I wanted to find the biaxial strain in the (010) plane at which Ga2O3 (C2/m) has an in-plane stress of -5.1 GPa (tolerance 0.5 GPa), so I ran MACE with MACE-MPA-0 at several settings. Any run I do has to be at one of -1.5, -0.75, +0.75 and +1.5 %, as no other settings are possible.

Starting at +1.5 %, I got a value of 4.4 GPa. The last result was too high, and since more stretching needs more tensile stress, -0.75 % was the sensible next setting. That run gave -2.3 GPa. Following a straight line through the last two results, I expected the target near -1.69 %. So I tried -1.5 %, the nearest setting, and got -4.8 GPa. This is close enough to -5.1 GPa, and the search ended with that run.